## Finding the pressure at which Nb2SnO6 (P-3m1) reaches a target minimum direct gap

We sought the pressure at which the minimum direct gap of Nb2SnO6 (P-3m1) reaches 1.19 eV, within 0.01 eV, using PBEsol calculations in Quantum ESPRESSO. Only the settings 0, 2, 4 and 6 GPa are accessible in the present set of runs.

Our initial setting of 6 GPa gives 1.04 eV.

2 GPa was tried next, because the first run, made at the end of the range of settings, gave a value that was too low and left candidates on one side only. It gave 1.18 eV.

Since this result is within the tolerance, no further runs were needed. In total, the search took two runs.